Picking a crystal by effective hole mass from among crystals that contain indium

Our goal is to find, among 10 crystals that contain indium, a crystal with an effective hole mass of 2.092 mₑ, to within 0.080 mₑ. The effective hole mass is calculated with PBE in FLEUR, one candidate at a time.

From earlier calculations, we already know the band gap of each candidate:

| candidate | band gap (eV) |
|---|---|
| ScInCu2O4 (P-3m1) | 0.61 |
| Sc3InN4 (R-3m) | 0.69 |
| Y4AlInN6 (Pmmm) | 0.99 |
| Sc10GaInN12 (C2/m) | 0.46 |
| Al2GaInSb4 (I-42m) | 0.41 |
| ScGaIn2O6 (R3) | 2.24 |
| AlInO3 (R-3c) | 2.02 |
| Y2Sc3InN6 (C2/m) | 0.73 |
| GaInN2 (Cm) | 0.36 |
| Sc7InN8 (P2/m) | 0.42 |

We can use a trend from earlier results: among crystals that contain indium, the band gap and the effective hole mass mostly rise together. So when the effective hole mass should be larger, we pick a candidate whose band gap is larger.

First up is Sc3InN4, with an effective hole mass of 0.412 mₑ. With the value below the target, AlInO3 is tried next for its larger band gap of 2.02 eV. The result is 1.875 mₑ. A straight line through the two latest results crosses the target at a band gap of about 2.22 eV. So we pick ScGaIn2O6, with 2.24 eV, and get 2.075 mₑ. That matches the target of 2.092 mₑ, and we can stop after three runs.